This search covers 11 tin-doped crystals. The target substitution energy is 5.40 eV, within 0.20 eV. Candidates are calculated one after the other with PET-OMat-S in UPET. Table: change in volume per atom for each candidate, from earlier calculations.

```
candidate    crystal structure                                                                defect  change in volume (%)
Ti2NbAl9                  C2/m                                            Sn-doped, cell of 24 atoms                 1.981
ScAlO3                     R3c                                            Sn-doped, cell of 40 atoms                 3.242
Al2Ga2InAs5               Imm2                                            Sn-doped, cell of 30 atoms                 1.894
Al2In3P5                   R3m                                            Sn-doped, cell of 30 atoms                 1.856
Mg2SiGeO6                   R3                                            Sn-doped, cell of 40 atoms                 4.702
ZnCdO2                    P3m1                                            Sn-doped, cell of 32 atoms                -0.082
GaIn3P4                   Amm2  Sn-doped, −0.75% biaxial strain in the (001) plane, cell of 32 atoms                 1.016
Ga3SbAs2                  P3m1                                            Sn-doped, cell of 24 atoms                -0.153
Si3N4                   P6_3/m                                            Sn-doped, cell of 28 atoms                 4.280
Li3Mg3Ag2                 Amm2                                            Sn-doped, cell of 32 atoms                 0.926
Al2O3                      R-3                                            Sn-doped, cell of 40 atoms                 2.655
```

Earlier results for tin-doped crystals show a trend. Those with a larger change in volume per atom mostly have a higher substitution energy. This guides the choice of candidates.

1. Sn-doped Ti2NbAl9 is calculated first. The substitution energy is 0.86 eV.
2. This is too low. The next choice is Sn-doped Si3N4, whose change in volume per atom is larger, at 4.280 %. It gives 4.26 eV.
3. The result is too low. Next is a crystal with a larger change in volume per atom: Sn-doped Mg2SiGeO6, with 4.702 %. It gives 5.77 eV.

Result: no match found. The target was 5.40 eV. The search rule and the completed runs place the expected change in volume per atom between 4.280 % and 4.702 %. None of the remaining candidates falls in that interval. Closest value: 5.77 eV, for Sn-doped Mg2SiGeO6.